We look for the biaxial strain in the (001) plane at which BaSrTi2O6 (P4mm) has a volume per atom of 12.74 Å³, within 0.03 Å³. The runs use PBEsol in VASP. Only the following settings are available for calculation: -1.5, 0, +1.5 and +3 %.

A first calculation at 0 % returns 12.30 Å³.

The value so far is too low. Since stretching a crystal usually gives it more volume, the next run uses +1.5 %. It gives 12.49 Å³.

The linear estimate from the last two runs is about +3.5 %. The next run is at the nearest setting, +3 %, and gives 12.72 Å³.

The deviation from the target 12.74 Å³ is within the tolerance. The search ends here.